This section asks what pressure brings the lattice parameter c of SbI3 (R-3) to 19.6501 Å. A tolerance of 0.0900 Å applies, and the calculations use PBE+D3(BJ) in VASP. No settings other than 0, 2, 4 and 8 GPa can be run.

At 0 GPa, the first calculation gives 20.4713 Å. So far the value is too high. The relevant fact is that pressure usually shortens the lattice parameters. Accordingly, 2 GPa is tried next. Its result is 19.5944 Å. This result is within the tolerance. No further run is needed. The exact target of 19.6501 Å would correspond to about 1.87 GPa, by interpolation between the runs.